### Adjustment of biaxial strain in the (001) plane to reach a chosen volume per atom for Sc2InN3 (I4/mmm)

This section determines the biaxial strain in the (001) plane at which the volume per atom of Sc2InN3 (I4/mmm) reaches 11.97 Å³, within 0.01 Å³. The answer is obtained from PBE calculations in VASP 6.6.1. The available runs are restricted to the settings -1.5, -1, -0.5 and 0 %.

The initial run is made at 0 % and gives 12.07 Å³. The last value was too high. Because stretching a crystal usually gives it more volume, the search continued at -0.5 %, where the value is 12.00 Å³. Since the last step did not go far enough, the setting is advanced to -1 %, which yields 11.93 Å³. No setting meets the tolerance. The target of 11.97 Å³ lies between the results for the neighbouring settings -1 % and -0.5 %, but neither is close enough. The nearer of the two is -0.5 %, with 12.00 Å³. Linear interpolation between the two results reaches the target at about -0.71 %.